Here is how I found the pressure at which W2SeS3 (Cm) has a lattice parameter c of 5.46 Å, to within 0.01 Å. All runs were done with PBE+D3(BJ) in the unnamed plane-wave code. Bear in mind that the calculations can be set up at 0, 1, 2, 3 and 4 GPa and at no other settings.

At 0 GPa, the first calculation came out at 5.52 Å. Since the value was too high and pressure usually shortens the lattice parameters, the sensible next step was 1 GPa. It gave 5.50 Å. The last two runs, joined by a straight line, point to about 3.0 GPa. I ran the nearest setting available, 3 GPa, which came out at 5.48 Å. A straight line through the last two runs reaches the target at about 5.0 GPa, and the nearest setting available is 4 GPa, which gave 5.46 Å. This run, at 4 GPa, gave 5.46 Å, which is close enough to 5.46 Å, and so four runs were enough.